Matching a wanted band gap among crystals that contain nickel

The task is to find, among 16 crystals that contain nickel, one with a band gap of 4.008 eV within 0.200 eV. The band gap is calculated with HSEsol in VASP 6.6.1, candidate by candidate. All calculations use structures relaxed with r2SCAN. The candidates and their known mean atomic masses are listed below.

| candidate | structure | mean atomic mass (u) |
|---|---|---|
| YNiBi | half-Heusler | 119 |
| NiO | rock salt | 37 |
| KNiPS4 | P4_2/mnm | 37 |
| Sr2NiWO6 | I4/m | 51 |
| Sr2NiWO6 | Fm-3m | 51 |
| NiO | P4_2/mmc | 37 |
| Ni5Pd3B4 | Cm | 55 |
| La2NiO4 | I4/mmm | 57 |
| NiCuO2 | P-4m2 | 39 |
| Na2NiO2 | Immm | 27 |
| KMgNiIO6 | P312 | 34 |
| K2NiCl4 | P4/mmm | 40 |
| La4NiO8 | Cmmm | 57 |
| MgNiO2 | R-3m | 29 |
| CoNiSi2 | P2_1/m | 43 |
| La2NiSnO6 | P4/mmm | 55 |

For crystals that contain nickel, earlier results link a higher mean atomic mass mostly to a smaller band gap. The next candidate is chosen accordingly.

The first calculation, for MgNiO2, gives 4.666 eV. Too high. We move to a higher mean atomic mass and take NiCuO2 (39 u), which gives 0.000 eV. Since the value is too low, we pick NiO (rock salt), whose mean atomic mass is lower at 37 u. The result is 2.809 eV. This is too low, so next is a crystal with a lower mean atomic mass: KMgNiIO6, with 34 u. It gives 3.946 eV. This is the crystal that was looked for, and the search ends.